Which of 10 crystals of space group R3 that contain oxygen reaches a minimum direct gap of 4.37 eV, within 0.10 eV? To answer this, I computed the minimum direct gap of one candidate at a time with LDA in CP2K 2026.2. The crystal structures were relaxed beforehand with PBE.

The candidates and their known mean atomic masses are shown in the table below.

```
candidate,mean atomic mass (u)
ScIn3O6,49
Sc2GaInO6,37
AlGa2InO6,38
ScAlIn2O6,40
Y2ScAlO6,35
AlNi2SbO6,36
LaFe2BiO6,56
Al3GaO6,25
AlGa3O6,33
LaSc2AlO6,35
```

Within crystals of space group R3 that contain oxygen, earlier calculations show that the minimum direct gap mostly moves against the mean atomic mass, such that a higher mean atomic mass means a smaller minimum direct gap. The search followed this trend.

I started the search with Sc2GaInO6, whose minimum direct gap came out as 2.94 eV. Since the result is below the target, the next candidate was AlGa3O6, with a lower mean atomic mass of 33 u. This gave 3.01 eV. The value falls short of the target. I therefore chose a candidate with a lower mean atomic mass, namely Al3GaO6 (25 u), and obtained 4.43 eV. This crystal is therefore the one I was looking for.